Finding the share of As replaced by Sb that gives Be2SiSnAs4 (I-4) the wanted volume per atom

The goal is a volume per atom of 21.87 Å³ for Be2SiSnAs4 (I-4), within 0.30 Å³. We change the share of As replaced by Sb and calculate the volume per atom with PET-MAD-S 1.6, using UPET 0.3.1. Pick the setting from this list: 0, 25, 50, 75 and 100 %. Other values cannot be run.

The first run is at 100 %. It gives 26.21 Å³. Our first run took an end setting. The value came out too high. So we can only move in one direction. We try 50 % and get 23.25 Å³. A linear estimate from the last two runs gives about 27 %. The nearest setting available is 25 %. There we get 21.89 Å³. The result is within the tolerance. The search is done.